## A search over crystals that contain potassium for a given minimum direct gap

Which of 11 crystals that contain potassium has a minimum direct gap of 3.158 eV, within 0.100 eV? The minimum direct gap is calculated for one candidate at a time, with SCAN in VASP 6.6.1.

The candidates and their known mean atomic mass are as follows.

```
candidate,mean atomic mass (u)
K3Sb (Fm-3m),60
KCdCO3F (P-6m2),33
KGaSiO4 (P6_3),29
KLaTi2O6 (Amm2),37
KF (rock salt),29
KAgI2 (P-3m1),100
KLiTaNbO6 (R3),42
KAgCl2 (P-3m1),54
KInF4 (I-4m2),38
KCdI2Br (P4/mmm),97
KYSn2O6 (Amm2),46
```

In earlier results for crystals that contain potassium, the mean atomic mass and the minimum direct gap mostly move in opposite directions: a higher mean atomic mass goes with a smaller minimum direct gap. This is used to select the next candidate.

The calculation for KInF4, the first candidate, yields 4.816 eV. Since the value lies above the target, K3Sb follows, with its higher mean atomic mass of 60 u. It yields 1.301 eV. A linear estimate from the last two results suggests a mean atomic mass of about 48 u. The closest remaining candidate is KYSn2O6, at 46 u, which yields 3.004 eV. A straight line through the last two results puts the target at a mean atomic mass of about 45 u. Of the remaining candidates, KLiTaNbO6 comes nearest (42 u), and it gives 3.250 eV. The result falls within the tolerance, and the search among the crystals stops here after four runs.